We look among 12 crystals that contain aluminium for one with a minimum direct gap of 1.6 eV, within 0.1 eV. Each candidate is calculated separately with PBE in CP2K. Earlier calculations give the volume per atom of each candidate, as listed in the table below.

```
candidate   structure  volume per atom (Å³)
Al2B3As5           C2                 17.45
Al4GaP5          Imm2                 20.91
CaLaTiAlO6      F-43m                 11.37
ScAl3N4          P3m1                 11.58
ScAlO3           Pnma                  9.54
Sc2Al3GaN6       C2/m                  9.84
AlIn2P3          Imm2                 24.55
ScAlInN3         Imm2                 11.14
ScAl2Ga3N6       P3m1                 11.93
Al4Sb2AsP        Pmm2                 26.08
Al2Ga3InP6         Cm                 21.83
AlPO4          C222_1                 15.52
```

In earlier work on crystals that contain aluminium, crystals with a larger volume per atom mostly had a smaller minimum direct gap. We rely on this trend, within crystals that contain aluminium, to pick the next candidate. Our first candidate, ScAlO3, gives 4.7 eV. The value exceeds the target. Next is Al2Ga3InP6, with a larger volume per atom, namely 21.83 Å³. The calculation gives 1.4 eV. Drawing a straight line through the last two results, we expect the target at a volume per atom of roughly 21.09 Å³. We take Al4GaP5 (20.91 Å³) and obtain 1.7 eV. The calculation for Al4GaP5 gives 1.7 eV, which meets the target of 1.6 eV, after three runs.